# Locating the biaxial strain in the (001) plane at which TaCuS3 (Pnma) reaches the wanted volume per atom

At which biaxial strain in the (001) plane does the volume per atom of TaCuS3 (Pnma) come to 20.75 Å³, within 0.02 Å³? We answer this with MACE-MPA-0 runs in MACE 0.3.16. The only settings we can calculate are 0, +0.5, +1 and +1.5 %.

First run at 0 %: 20.64 Å³. We know that stretching a crystal usually gives it more volume. With the value too low, the next setting is +1 %, and it returns 20.89 Å³. The linear estimate from the last two runs points to +0.44 %. We run at +0.5 %, the closest setting we have, and get 20.75 Å³. The result falls within the tolerance, and the search ends.